Here is how I looked for the pressure that brings the band gap of Li2TaSbO6 (R3) to 4.867 eV, within 0.020 eV. All runs used HSE06@PBE in GPAW. Before these calculations, I relaxed the structures with PBE. For the setting itself, the options are limited to 0, 3, 6, 9 and 12 GPa.

Starting at 12 GPa, the calculation gave 5.145 eV. After the first result came back too high at an end of the range, the search could only go one way. 6 GPa was next in line and returned 4.963 eV. A straight line through the last two runs reaches the target at about 2.8 GPa. The nearest setting available is 3 GPa, which gave 4.858 eV. Since that falls inside the tolerance, no further runs were needed. In total it took three runs.

Below is a table of all the runs described above, in the order I made them.

```
pressure (GPa)  band gap (eV)
12                      5.145
6                       4.963
3                       4.858
```